## Searching crystals of space group P3m1 for a crystal with a given mean nearest-neighbour distance

Among 13 crystals of space group P3m1, the search looks for one with a mean nearest-neighbour distance of 2.92 Å, within 0.04 Å. Each candidate is calculated separately with PBE+D3(BJ) in VASP. Each candidate's mean atomic mass is available in advance and appears in the table below.

| candidate | mean atomic mass (u) |
|---|---|
| V2Se3S | 62 |
| BiSb2Te3 | 139 |
| InCuI4 | 114 |
| Ti2Mo2Se5S3 | 65 |
| InPN2 | 43 |
| TaMoTeS3 | 83 |
| Hf2SeS3 | 89 |
| HfSn3SeS7 | 70 |
| YAlB2N4 | 24 |
| Re2Mo2TeSe5S2 | 96 |
| NbSbI | 114 |
| Sb2Te2S | 106 |
| NaLiNbS2 | 37 |

The choice of candidate follows a trend from earlier results for crystals of space group P3m1: where the mean atomic mass is higher, the mean nearest-neighbour distance is mostly larger as well. First calculated is Ti2Mo2Se5S3. Its mean nearest-neighbour distance comes out as 2.47 Å. The result is too low, so the next candidate has a higher mean atomic mass: Sb2Te2S, with 106 u. It gives 2.92 Å. This crystal meets the target of 2.92 Å, found after two runs.